Among 10 crystals of space group P2_1, we look for one with a longitudinal speed of sound of 3.2 km/s, within 0.1 km/s. The longitudinal speed of sound is calculated for one candidate at a time with PET-OMat-S in UPET. The table below gives the volume per atom for each candidate, taken from earlier calculations.

| candidate | volume per atom (Å³) |
|---|---|
| Pt2Bi3P | 23.80 |
| CoIrSi2 | 12.32 |
| Pd2Sb2PI | 22.80 |
| CuAgPdSn | 16.72 |
| NiPdSi2 | 13.02 |
| AlGaInN3 | 12.59 |
| Pd2Sb2PBr | 21.69 |
| Co2SbAsS2 | 15.59 |
| Pd2Sb2PCl | 21.06 |
| Ru2TeSe3 | 19.13 |

In earlier results for crystals of space group P2_1, the volume per atom and the longitudinal speed of sound have mostly moved in opposite directions, so that a larger volume per atom meant a lower longitudinal speed of sound. The search follows this trend. First in line is CuAgPdSn, with a result of 3.8 km/s. Too high, so we move to a larger volume per atom. The choice is Ru2TeSe3, whose volume per atom is 19.13 Å³, and its result is 5.4 km/s. The rule of thumb does not hold for Ru2TeSe3, whose result moved away from the target. Other things besides the volume per atom matter, so the search continues. To bring the value down toward the target, we take Pt2Bi3P, with a larger volume per atom of 23.80 Å³. Its result is 3.2 km/s. With 3.2 km/s, Pt2Bi3P meets the target of 3.2 km/s. The search took three runs.